A search over thickness of a film with (100) faces for a chosen mean nearest-neighbour distance of MgZn4O5 (I-4)

The aim was to find the thickness of a film with (100) faces at which the mean nearest-neighbour distance of MgZn4O5 (I-4) reached 1.9135 Å, within 0.0060 Å. This was done with PBEsol calculations in the unnamed code. Runs were possible at 3.6, 7.2, 10.8 and 14.4 Å and at no intermediate or further settings.

The first value obtained, at 3.6 Å, was 1.8239 Å. Since the first run was at the limit of the range and gave too low a value, every remaining candidate lay on one side of it. The following run used 10.8 Å and returned 1.9325 Å.

The results at 3.6 Å and 10.8 Å bracketed the target, and a run at 7.2 Å, between them, gave 1.9113 Å. This met the target within the tolerance, which concluded the search.